Target band gap of CaLi2GeO4 (I-42m) and the corresponding biaxial strain in the (001) plane

At what biaxial strain in the (001) plane does CaLi2GeO4 (I-42m) have a band gap of 5.039 eV, within 0.020 eV? This is determined by calculation, using r2SCAN in VASP 6.6.1. Only the settings 0, +1.5, +3 and +4.5 % are available for calculation.

We began at +3 %, which gives 4.802 eV.

The value is below the target. With only one point the direction is unknown, so we tried +1.5 %, which gives 4.915 eV.

A straight line through the last two runs reaches the target at about -0.1 %. The nearest available setting is 0 %, which gives 5.034 eV.

That is close enough to the target, and the search stops at this point.